Which of 10 crystals that contain bromine had a band gap of 7.3 eV, to within 0.1 eV, was determined by calculating one candidate at a time with HSE06 in Quantum ESPRESSO 7.5. The crystal structures had been relaxed beforehand with r2SCAN+D3(BJ). The table below gave the known mean atomic mass of each candidate.

| candidate | structure | mean atomic mass (u) |
|---|---|---|
| SiBr4 | P2_1/c | 69.5 |
| ZrBr4 | P2/c | 82.2 |
| HfBr4 | P2/c | 99.6 |
| BeBrCl | Ima2 | 41.5 |
| BeBr2 | Ibam | 56.3 |
| Be2BrCl3 | Cm | 34.0 |
| ZrHfBr8 | P2 | 90.9 |
| SiBr3 | C2/m | 66.9 |
| Be2Br3Cl | Cm | 48.9 |
| TiBr4 | C2/c | 73.5 |

Earlier results for crystals that contain bromine had shown that those with a higher mean atomic mass mostly had a smaller band gap. This guided the choice of candidates.

1. Calculation began with TiBr4, whose band gap came out at 2.7 eV.
2. Since the value was below the target, the search moved to a lower mean atomic mass with Be2BrCl3, at 34.0 u, which gave 7.3 eV.

The result matched the target of 7.3 eV within the tolerance, so this crystal was the one sought.